## On the biaxial strain in the (001) plane required for a prescribed band gap of MnPS3 (C2/m)

The target is a band gap of 1.079 eV for MnPS3 (C2/m), within 0.005 eV. The corresponding biaxial strain in the (001) plane is located by a sequence of PBE calculations in GPAW. The calculations were performed on structures relaxed beforehand with rev-vdW-DF2. The available runs are restricted to 0, +0.8, +1.6 and +2.4 %, and no intermediate settings can be computed.

The initial run is made at 0 % and yields 1.014 eV. The search began at an extreme of the available settings. The value obtained there was too low, which leaves only settings on one side. Of these, +0.8 % is taken next and gives 1.046 eV. A linear estimate from the last two runs gives about +1.62 %. Since +1.6 % is the nearest available setting, it is used next, yielding 1.078 eV. This value meets the target of 1.079 eV within the tolerance, and no further run is needed.

All runs discussed in this section are summarised in the table below, in the order of execution.

```
strain (%)  band gap (eV)
0                   1.014
0.8                 1.046
1.6                 1.078
```